Task: among 14 crystals that contain phosphorus, identify one whose Debye temperature is 612.2 K to within 20.0 K. The Debye temperature is obtained with PBE calculations in GPAW 26.7.0, one crystal at a time.

For reference, earlier calculations provide the mean nearest-neighbour distance of every candidate:

\begin{tabular}{lr}
\hline
candidate & mean nearest-neighbour distance (Å) \\
\hline
Al4As3P (P-43m) & 2.437 \\
Al4SbAsP2 (Pmm2) & 2.454 \\
InP (wurtzite) & 2.573 \\
KNa2PS4 (I-42m) & 2.413 \\
TaNbP2 (Cm) & 2.538 \\
TiP (rock salt) & 2.497 \\
LiPSe2 (Cc) & 2.401 \\
In3AsP2 (I-4m2) & 2.597 \\
Co2P (antifluorite) & 2.239 \\
Al2AsP (P2\_1/m) & 2.391 \\
B3P2N (Imm2) & 1.726 \\
Al2PN (R3m) & 2.044 \\
LiBeP (P4/nmm) & 2.351 \\
Li3LaBiP (P3m1) & 2.738 \\
\hline
\end{tabular}

Earlier results for crystals that contain phosphorus show that those with a larger mean nearest-neighbour distance mostly have a lower Debye temperature. This guides the choice. The first candidate is InP. Its Debye temperature comes out at 291.0 K. Too low. We therefore take Co2P, whose mean nearest-neighbour distance is smaller (2.239 Å), and obtain 581.6 K. Since the value falls short of the target, we choose a smaller mean nearest-neighbour distance: Al2PN (2.044 Å), which gives 617.2 K. The result agrees with the target of 612.2 K within the tolerance, so this is the crystal sought.